## Finding the share of B replaced by Al that gives BN (single layer) the wanted in-plane Young's modulus

Calculations with PBEsol in VASP were used to determine the share of B replaced by Al for which BN (single layer) reaches an in-plane Young's modulus of 110 N/m, within 8 N/m. Calculations are available only at 0, 25, 50, 75 and 100 %, so the answer is limited to these settings.

At 0 %, the starting point, the result is 277 N/m. With the first run at an extreme setting giving too high a value, there was only one way to go, and 25 % was run next, giving 183 N/m. A straight line through the last two runs reaches the target at about 44 %. The nearest available setting is 50 %, which gives 147 N/m. A linear estimate from the last two runs points to about 76 %. We used 75 %, as near to this as possible, and found 135 N/m. The change was in the right direction but too small, and the next run, at 100 %, goes further. It gives 113 N/m. This is within the tolerance, which ends the search after five runs.